In this exercise, the strain along [0001] under uniaxial stress is varied until the transverse strain of CaH12Br2O6 (P321) lies within 0.02 % of 0.08 %. The transverse strain is calculated with LAK in VASP 6.6.1. The settings that can be run are -1, -0.5, +0.5 and +1 %, and nothing in between.

We start at +1 % and obtain −0.22 %.
So far the result is too low, and it is known that a crystal that is stretched in one direction usually shrinks across it. The search therefore continues with −0.5 % and obtains 0.08 %.
That is close enough to 0.08 %: −0.5 % gives 0.08 %, and two runs were needed.